**Finding the pressure that gives ZnO (P4_2/mnm) a chosen volume per atom**

Our target is a volume per atom of 12.25 Å³ for ZnO (P4_2/mnm), within 0.01 Å³. We vary the pressure and calculate each setting with PBEsol in the unnamed code. We treat the settings as a discrete list: -2, -1, 0, 0.3, 0.7, 1.5, 3, 5, 7.5 and 10 GPa. A run at any value outside this list is not possible.

A first calculation at 0 GPa gives 12.32 Å³.

So far the result is too high. We know that pressure lowers the volume per atom. This points us to 3 GPa, and the run there gives 12.05 Å³.

A straight line through the last two runs reaches the target at about 0.78 GPa. The nearest available setting is 0.7 GPa, which gives 12.26 Å³.

After three runs, 0.7 GPa gives 12.26 Å³, which meets the target.